At which strain along [0001] under uniaxial stress does the density of Ga5SbAs4 (R3m) reach 5.16 g/cm³, to within 0.01 g/cm³? Calculations with GFN1-xTB in tblite 0.8.0 answer this. Calculations are limited to -2.4, -1.2, 0, +1.2 and +2.4 %.

At -1.2 %, the first calculation gives 5.13 g/cm³.

So far the result is too low. It is known that stretching a crystal usually lowers its density. The search therefore moves to -2.4 %, which gives 5.16 g/cm³.

That meets the target of 5.16 g/cm³ within the tolerance, so no further runs are needed.